The task is to find, among 12 crystals of space group P4/mmm, one whose density is 14.462 g/cm³ to within 0.400 g/cm³. Each candidate is calculated separately with PBEsol in GPAW 26.7.0. We already know the mean atomic mass of each candidate. The values are these:

```
candidate,mean atomic mass (u)
Sr2CaRu3O9,44.2
ZnNiCu2,62.8
Ta2Ru9W,121.3
Al5Ni,32.3
InAu2Sb,157.6
ZnPd,85.9
K2CuBiF6,46.5
Ir2SiGe,121.3
TiGe3O6,36.2
Li2TiNb,38.7
FeAg,81.9
FeNiPd2,81.8
```

In crystals of space group P4/mmm, as earlier results show, the density is mostly higher where the mean atomic mass is higher. This points to which candidate to take. First, ZnPd is calculated. The result is 10.408 g/cm³. Too low. A higher mean atomic mass should help, so the next candidate is Ir2SiGe, with a mean atomic mass of 121.3 u. It gives 14.467 g/cm³. No further crystals need to be checked, since this one is within the tolerance of the target.